We want to find the biaxial strain in the (0001) plane at which ZnGeO3 (R-3) has an in-plane stress of 9.5 GPa, within 1.0 GPa. To find it, we use calculations with PET-OMat-S, carried out in UPET 0.3.1. Calculations are available only at the following settings: -2.4, -1.2, +1.2 and +2.4 %.

A first run at +1.2 % yields 4.7 GPa. The value so far is too low. Since more stretching needs more tensile stress, the next setting should lie on the side this indicates, so we try +2.4 %. It gives 9.1 GPa. At +2.4 % we obtain 9.1 GPa, which meets the target. In total the search needed two runs.